At which strain along [010] under uniaxial stress does Si3Ge5 (Cm) have a volume per atom of 23.192 Å³, to within 0.020 Å³? We address this with GFN1-xTB calculations in tblite. Only the settings -3, -2, -1 and 0 % were available for the runs.

We begin at 0 %. The result is 23.410 Å³. The result so far is too high. It is known that stretching a crystal usually gives it more volume. The next run therefore uses -1 %. It gives 23.295 Å³.

The last two runs suggest, on a straight line, a setting of about -1.9 %. The closest available choice is -2 %, which gives 23.180 Å³. This is close enough to the target value of 23.192 Å³. The search therefore ends.